**Search over the pressure for a desired band gap of PbTiO3 (P4mm)**

The question here is at which pressure the band gap of PbTiO3 (P4mm) reaches 2.95 eV, within 0.03 eV. We answer it with HSE06 calculations in VASP. The geometries were taken from an earlier relaxation with PBE. We were able to run the calculations at 0, 4, 8 and 16 GPa, and at no other settings.

A first calculation at 8 GPa gives a value of 2.82 eV. This is too low, and a single run does not show which way to go. A second run at 16 GPa gives 2.68 eV. From a straight line through the latest two values, the target falls at roughly 0.6 GPa. Running the nearest setting, 0 GPa, gives 3.22 eV.

The target lies between the results at 0 GPa and 8 GPa, so the next run is at 4 GPa, between them. It gives 2.94 eV. This is within the tolerance of the target, so the search ends here. Between the runs, the interpolated setting for exactly 2.95 eV is about 3.86 GPa.